Among 13 crystals that contain selenium, I looked for a band gap of 1.72 eV to within 0.07 eV, calculating one candidate at a time with PBE+D3(BJ) in Quantum ESPRESSO. The atomic positions and cells had been relaxed with PBE before I ran these calculations. For every candidate, the mean atomic mass is already known:

```json
[
  {"candidate": "Mg2Zn2SeS3 (P3m1)", "mean atomic mass (u)": 44.32},
  {"candidate": "CdSeO4 (Cmcm)", "mean atomic mass (u)": 42.56},
  {"candidate": "CuSeS (Pmn2_1)", "mean atomic mass (u)": 58.19},
  {"candidate": "Be4Se3S (P-43m)", "mean atomic mass (u)": 38.13},
  {"candidate": "Hg5Se2S3 (R3m)", "mean atomic mass (u)": 125.71},
  {"candidate": "Zn2TeSe (P3m1)", "mean atomic mass (u)": 84.33},
  {"candidate": "CuSbSe2 (Pnma)", "mean atomic mass (u)": 85.81},
  {"candidate": "Zn2Cd2SeS3 (P3m1)", "mean atomic mass (u)": 66.34},
  {"candidate": "BaAu2Se2 (I4/mmm)", "mean atomic mass (u)": 137.84},
  {"candidate": "ZnHgSe2 (P3m1)", "mean atomic mass (u)": 105.98},
  {"candidate": "Mg4TeSe2S (P3m1)", "mean atomic mass (u)": 51.85},
  {"candidate": "CuSeO4 (Cmcm)", "mean atomic mass (u)": 34.42},
  {"candidate": "HgCdSe2 (P-4m2)", "mean atomic mass (u)": 117.74}
]
```

In earlier results for crystals that contain selenium, a higher mean atomic mass is mostly paired with a smaller band gap. I used that pattern to decide which candidate to try. The search opens with Mg4TeSe2S, whose band gap turns out to be 1.58 eV. The result is below the target, so I picked Mg2Zn2SeS3, whose mean atomic mass is lower at 44.32 u. It gives 1.77 eV. With this, the search is over: this crystal is the one I was after.